## Adjusting pressure to reach a target volume per atom in BaAl2SnO6 (P4/mmm)

To find the pressure at which BaAl2SnO6 (P4/mmm) has a volume per atom of 10.632 Å³ within 0.040 Å³, runs at several settings are calculated with PET-OMat-S in UPET. Calculations are available only at 0, 4, 8 and 12 GPa.

A first run at 0 GPa yields 11.148 Å³. The value found up to this point is too high. Pressure lowers the volume per atom, so the search moves to 4 GPa, where the result is 10.881 Å³. The last two runs, joined by a straight line, point to about 7.7 GPa. The nearest setting on offer is 8 GPa. It gives 10.644 Å³. The result is within the tolerance, and with that the search is complete after three runs.